This section searches 16 crystals that contain sulfur for one whose transverse speed of sound is 1.791 km/s, within 0.060 km/s. Each candidate is calculated separately with PBE in Quantum ESPRESSO.

The table below lists the volume per atom of each candidate as obtained in earlier calculations.

```
candidate      structure  volume per atom (Å³)
Rb2S        antifluorite                 39.57
Be3HgS4             P3m1                 17.04
Sr2SeS            P4/mmm                 29.51
SrPbS2O6              Pm                 15.05
RbLiSO4             P6_3                 15.72
Ba3MgS4            Pm-3m                 30.54
CdS             wurtzite                 26.16
Mg4Al6SO12         I-43m                 13.98
BeCdSeS             P3m1                 21.44
Mg3HgSeS3           P3m1                 24.89
Cd3HgSeS3           P3m1                 27.25
Na4SeSO8            F222                 13.97
Mg3Se2S             Imm2                 25.58
ZnCdSeS             P3m1                 24.80
YS             rock salt                 21.14
CdHgSeS             Pmm2                 28.25
```

Previous results for crystals that contain sulfur show volume per atom and transverse speed of sound varying in opposite directions in most cases, those with a larger volume per atom having a lower transverse speed of sound. This was used to direct the search.

The search begins with CdHgSeS, which gives 1.554 km/s.

To raise the result, a candidate with a smaller volume per atom is selected: CdS (26.16 Å³), giving 1.929 km/s.

A straight line through the last two results puts the target at a volume per atom of about 26.93 Å³. Of the remaining candidates, Cd3HgSeS3 comes nearest, with 27.25 Å³, and gives 1.698 km/s.

Within the set of candidates, the search produced no match. According to the results and the rule governing the search, a volume per atom between 26.16 Å³ and 27.25 Å³ would be required. No untried candidate has a value in this interval. The result closest to it was 1.698 km/s, for Cd3HgSeS3.